The question is which biaxial strain in the (001) plane brings the band gap of Ga4TeSe3 (P2/m) to 0.58 eV, within 0.04 eV. Calculations with r2SCAN+D3(BJ) in VASP 6.6.1 answer it. The available settings are 0, +1.5, +3 and +4.5 %. No others can be run.

The first run, at 0 %, gives 1.08 eV. The first setting lay at the edge of the range. The resulting value was too high. The search could only continue in one direction. It continued with +3 %. The value there is 0.55 eV. This meets the target of 0.58 eV within the tolerance. The search stops after two runs. Exactly 0.58 eV corresponds to about +2.83 %, by interpolation between runs.